Search for a target maximum atomic spin moment among films with (110) faces that contain rhodium

The search seeks, among 12 films with (110) faces that contain rhodium, one with a maximum atomic spin moment of 0.493 μB to within 0.100 μB, calculating each candidate in turn with PBEsol in GPAW 26.7.0.

From earlier calculations, the candidates have the following densities of states near the Fermi level.

| candidate | crystal structure | film | DOS within 0.2 eV of the Fermi level (states/eV per atom) |
|---|---|---|---|
| MnRh2Ge(110) | Heusler | 8.5 Å | 0.595 |
| NiRh2(110) | – | 8 Å, Ni at the surface | 1.694 |
| MnFeRh2(110) | – | 8 Å, Fe at the surface | 1.058 |
| In2Fe3Rh5(110) | – | 10 Å, In at the surface | 0.719 |
| Zr2Fe3Rh5(110) | – | 10 Å, Zr at the surface | 1.029 |
| AlCo2Rh(110) | Pmmm | 8.4 Å | 1.235 |
| MgFeRh2(110) | – | 8 Å, Mg at the surface | 0.763 |
| NiRh4(110) | – | 13 Å, Ni at the surface | 1.544 |
| V2RhIr(110) | – | 8 Å, Rh at the surface | 1.240 |
| TiMnRh2(110) | – | 8 Å, Ti at the surface | 0.749 |
| FeRh(110) | CsCl type | 10.5 Å | 0.897 |
| FeRh2(110) | – | 8 Å, Fe at the surface | 1.285 |

For films with (110) faces that contain rhodium, earlier results indicate that the maximum atomic spin moment mostly falls as the density of states near the Fermi level rises: a higher density of states near the Fermi level usually means a smaller maximum atomic spin moment. This informs the selection. The first calculation, of AlCo2Rh(110), yields 1.468 μB. The value is too high. NiRh4(110) is calculated next, because its density of states near the Fermi level of 1.544 states/eV per atom is higher. The result is 0.521 μB. This meets the target of 0.493 μB within the tolerance, so the crystal is the one looked for.